Finding the biaxial strain in the (0001) plane that gives MoS2 (P6_3/mmc) the wanted band gap

Using r2SCAN in Quantum ESPRESSO, we look for the biaxial strain in the (0001) plane at which MoS2 (P6_3/mmc) has a band gap of 0.93 eV, give or take 0.02 eV. The crystal structures used here had been relaxed beforehand with PBE+D3(BJ). The settings we can compute are limited to -3, -1.5, 0, +1.5 and +3 %.

The first run, at +3 %, gives 0.55 eV. A first run at the outermost setting gave a value that was too low. The only way to go from there is toward the other end, so we tried +1.5 % next and got 0.83 eV.

The direction was right, the distance too short. A run further along at 0 % gives 0.89 eV. Drawing a straight line through the last two results puts the target at about -1.0 %. We run at -1.5 %, the closest setting available, and get 0.93 eV. That is within the tolerance, so the search stops here.